Which of 13 crystals that contain nitrogen has a mean nearest-neighbour distance of 2.078 Å, within 0.030 Å? To find out, the mean nearest-neighbour distance is calculated for one candidate at a time with r2SCAN in VASP 6.6.1. For each candidate, the mean atomic mass is known in advance, as shown in the following table.

<table>
<tr><th>candidate</th><th>structure</th><th>mean atomic mass (u)</th></tr>
<tr><td>Hf2Ti2CN3</td><td>Cm</td><td>63.3</td></tr>
<tr><td>Y2ScAlN4</td><td>I4/mmm</td><td>38.2</td></tr>
<tr><td>ScAlGa2N4</td><td>Cmmm</td><td>33.4</td></tr>
<tr><td>BSbN2</td><td>P-4m2</td><td>40.1</td></tr>
<tr><td>Hf3TiN4</td><td>Pmm2</td><td>79.9</td></tr>
<tr><td>TbN</td><td>rock salt</td><td>86.5</td></tr>
<tr><td>ZrN</td><td>rock salt</td><td>52.6</td></tr>
<tr><td>Hg2Ge2N3Cl3</td><td>R3</td><td>69.5</td></tr>
<tr><td>GaBN2</td><td>R3m</td><td>27.1</td></tr>
<tr><td>Ga3AsN4</td><td>P3m1</td><td>42.5</td></tr>
<tr><td>Hf2TeN2</td><td>Immm</td><td>102.5</td></tr>
<tr><td>HfSi5N8</td><td>I-4</td><td>30.8</td></tr>
<tr><td>CdCN2</td><td>R-3m</td><td>38.1</td></tr>
</table>

For crystals that contain nitrogen, earlier results suggest that the mean atomic mass and the mean nearest-neighbour distance tend to rise together: a higher mean atomic mass mostly comes with a larger mean nearest-neighbour distance. This guides the choice of candidates.

For the first candidate, TbN, the mean nearest-neighbour distance is found to be 2.450 Å. Because the last value is too high, the next candidate should have a lower mean atomic mass. ZrN, at 52.6 u, is chosen and yields 2.294 Å. That result is too high, so a crystal with a lower mean atomic mass comes next: ScAlGa2N4, whose mean atomic mass is 33.4 u. It gives 2.082 Å. This is within the tolerance around the target of 2.078 Å, so the crystal sought has been found.